At which pressure would the lattice parameter a of LiAlO2 (R-3m) come to 2.775 Å, within 0.003 Å? This was determined by PBE calculations in Quantum ESPRESSO 7.5. Runs were possible only at the following settings: 0, 3, 6 and 12 GPa.

The search began at 0 GPa, which gave 2.830 Å.
The current value was too high, and pressure usually shortens the lattice parameters. Accordingly, 3 GPa was chosen as the next setting. Its run gave 2.814 Å.
The last two runs, joined by a straight line, pointed to about 10.3 GPa. At 12 GPa, the closest available setting, the result was 2.775 Å.
This value was accepted as within the tolerance, which ended the search.

All runs were recorded in the following table in the sequence in which they were made.

| pressure (GPa) | a (Å) |
|---|---|
| 0 | 2.830 |
| 3 | 2.814 |
| 12 | 2.775 |